### Setting the density of HfTiCN (P4/mmm) by strain along [001] under uniaxial stress

Which strain along [001] under uniaxial stress gives HfTiCN (P4/mmm) a density of 9.469 g/cm³? A deviation of up to 0.010 g/cm³ is accepted. The density is calculated with PBE in Quantum ESPRESSO. Runs are possible only at -1.6, -0.8, 0, +0.8 and +1.6 %.

The first run, at +1.6 %, gives 9.271 g/cm³. The value so far is too low. Since stretching a crystal usually lowers its density, the next setting is 0 %. It gives 9.366 g/cm³. A linear estimate from the last two points gives about −1.73 %. We run the closest available setting, −1.6 %, and get 9.462 g/cm³. This meets the target, 9.469 g/cm³, within the tolerance. The search took three runs.